A screen of crystals of space group R3c for a chosen volume per atom

Among 9 crystals of space group R3c, we look for a volume per atom of 13.129 Å³ within 0.300 Å³. Candidates are run one after another with PET-OMat-S in UPET 0.3.1. The table below lists the mean atomic mass of each candidate, which is already known.

```
candidate  mean atomic mass (u)
TiGaO3                     33.1
TiZnO3                     32.2
RuBiO3                     71.6
LaWN3                      73.0
ZnSnO3                     46.4
GaInSe3                    84.3
CrRuO3                     40.2
BiFeO3                     62.6
LaBiO3                     79.2
```

The choice is guided by earlier results for crystals of space group R3c: where the mean atomic mass is higher, the volume per atom is mostly larger as well.

1. For TiZnO3, the first candidate, the result is 10.649 Å³.
2. Since the result falls short, the next pick has a higher mean atomic mass: CrRuO3 at 40.2 u, yielding 10.620 Å³.
3. The rule of thumb fails for CrRuO3, whose result moved away from the target. Mean atomic mass is not everything, so we keep going. With the result too low, we turn to ZnSnO3, which has a higher mean atomic mass (46.4 u). Result: 11.753 Å³.
4. With the result too low, we turn to BiFeO3, which has a higher mean atomic mass (62.6 u). Result: 12.930 Å³.

That matches the target of 13.129 Å³, and the search among crystals stops here.